The aim here is a lattice parameter c of 3.4577 Å for HgO (Pnma), accurate to 0.0100 Å, and the setting to vary is the share of Hg replaced by Cd. All runs use rVV10 in the unnamed code. We should keep in mind that runs can only be made at the following settings: 0, 25, 50, 75 and 100 %.

The first run, at 25 %, gives 3.5525 Å. We are too high, but one run does not show which direction lowers the value. A second run at 75 % gives 3.4149 Å. Treating the last two runs as lying on a straight line, the target falls at about 59 %. At 50 %, the nearest available setting, we find 3.4510 Å. This result is within the tolerance, so the search is finished.

The following table gathers the runs from the preceding steps, kept in their original order.

| share replaced (%) | c (Å) |
|---|---|
| 25 | 3.5525 |
| 75 | 3.4149 |
| 50 | 3.4510 |